NiCu (P3m1): adjusting pressure to reach a set lattice parameter c

At what pressure does NiCu (P3m1) have a lattice parameter c of 8.039 Å, within 0.005 Å? LDA runs in GPAW are used to find out. The available settings are 0, 2, 4 and 8 GPa, and nothing in between can be run.

Run one: 0 GPa, giving 8.065 Å. The value so far is too high. Since pressure usually shortens the lattice parameters, the next setting is 2 GPa. It gives 8.039 Å. Close enough to 8.039 Å. The search stops after two runs.